**How the share of Sn replaced by Ca can be chosen to give SnSe (rock salt) a set volume per atom**

The question for SnSe (rock salt) is this: at which share of Sn replaced by Ca does its volume per atom come to 26.78 Å³, within 0.04 Å³? Calculations with HSE06 in VASP 6.6.1 will tell us. We should keep in mind that runs are possible only at 0, 25, 50, 75 and 100 %.

At 0 %, the first calculation gives a value of 27.11 Å³.

A value that is too high at an end of the range tells us which way to go, since settings exist on one side only. The next step is 50 %, and this run gives 26.80 Å³.

That falls within the tolerance, so no further runs are needed, and the search is complete after two runs.